Tuning the electron affinity of WMoS4 (single layer) by biaxial strain in its plane

Calculations with HSE06 in Quantum ESPRESSO were used to determine the biaxial strain in its plane for which WMoS4 (single layer) reaches an electron affinity of 4.3 eV, within 0.1 eV. Each structure was first relaxed with PBE, and these calculations started from the result. The available runs are restricted to -1, 0, +1 and +2 %, and intermediate settings were not computed.

At 0 %, the starting point, the result is 4.1 eV. Since the value is too low and one run cannot tell which way to go, we checked -1 % as well and found 3.9 eV. From a straight line through the two latest points, the target should lie at about +1.0 %. The closest setting, +1 %, gives 4.3 eV. With this the target of 4.3 eV is met within the tolerance, and the search is complete.